The aim is to find which of 11 crystals of space group Pnnm has a maximum zone-centre phonon frequency without LO shift of 251.09 cm⁻¹, to within 20.00 cm⁻¹. The maximum zone-centre phonon frequency without LO shift is calculated with PBEsol in the unnamed plane-wave code, one candidate at a time. Previous calculations give the bulk modulus for each of the candidates. These values are set out in the table that follows.

\begin{tabular}{lr}
\hline
candidate & bulk modulus (GPa) \\
\hline
MgNb2S4 & 92.2 \\
TiMoN2 & 335.9 \\
CaF2 & 68.1 \\
NbMoN2 & 356.1 \\
HfMoN2 & 310.8 \\
LiCr3O8 & 50.4 \\
CaBr2 & 21.2 \\
OsP2 & 227.8 \\
MgCl2 & 36.6 \\
FeP2 & 201.2 \\
Pt2B & 253.9 \\
\hline
\end{tabular}

Earlier results for crystals of space group Pnnm show that those with a higher bulk modulus mostly have a higher maximum zone-centre phonon frequency without LO shift. This trend, which holds for crystals of space group Pnnm, guides the choice of candidates.

The first calculation, for FeP2, yields 494.77 cm⁻¹.

Too high, so the search moves to a lower bulk modulus. CaF2, at 68.1 GPa, yields 426.95 cm⁻¹.

This is too high, so the next candidate has a lower bulk modulus: CaBr2, with 21.2 GPa. It gives 210.99 cm⁻¹.

On a straight line through the two latest results, the target corresponds to a bulk modulus of about 29.9 GPa. Among the remaining candidates MgCl2 is nearest, with 36.6 GPa. Its value is 316.71 cm⁻¹.

The search was closed after four runs without a match. On the results so far and the rule guiding the search, the crystal sought should have a bulk modulus between 21.2 GPa and 36.6 GPa, yet none of the untried candidates falls within that interval. The closest value found was that of CaBr2, at 210.99 cm⁻¹.